Locating a target elastic constant C12 among crystals of space group P3m1

One candidate at a time, the elastic constant C12 of 10 crystals of space group P3m1 is calculated with EAM in LAMMPS until one lies within 3.00 GPa of 71.91 GPa.

The table below lists the volume per atom for each candidate, taken from earlier calculations.

| candidate | volume per atom (Å³) |
|---|---|
| Fe2Co5Pd3 | 12.5 |
| TiAlCu | 15.7 |
| Fe2CoNi | 11.3 |
| Al6NiCuPt2 | 15.8 |
| Fe2Co5Ni3 | 11.1 |
| Ti2Ta | 17.9 |
| Ni3CuAg2 | 13.6 |
| Fe2Co5Pt3 | 12.5 |
| Co2Ni2CuPd | 12.0 |
| Co5CuPt2 | 12.0 |

The choice draws on earlier results for crystals of space group P3m1: those with a larger volume per atom mostly show a lower elastic constant C12. Starting with Ni3CuAg2, the calculation gives 102.48 GPa. This is too high, so a crystal with a larger volume per atom is next: TiAlCu, with 15.7 Å³. It gives 70.16 GPa. Here the search stops, since this crystal meets the target within the tolerance.